Search for the biaxial strain in the (010) plane that gives AlGa6InN8 (Pm) the wanted density

At which biaxial strain in the (010) plane does the density of AlGa6InN8 (Pm) reach 5.88 g/cm³, within 0.01 g/cm³? This was determined with r2SCAN calculations in the unnamed code. At -1, -0.5, 0, +0.5 and +1 %, and at no other setting, runs could be performed.

A value of 5.95 g/cm³ is obtained in the first run, at 0 %.

Given that stretching a crystal usually lowers its density, and that the value so far is too high, the next setting is +0.5 %. It gives 5.91 g/cm³.

A linear estimate from the last two points puts the target near +0.88 %, so the next run is at +1 %, the closest available setting. It yields 5.87 g/cm³.

With this value inside the tolerance, the search is complete.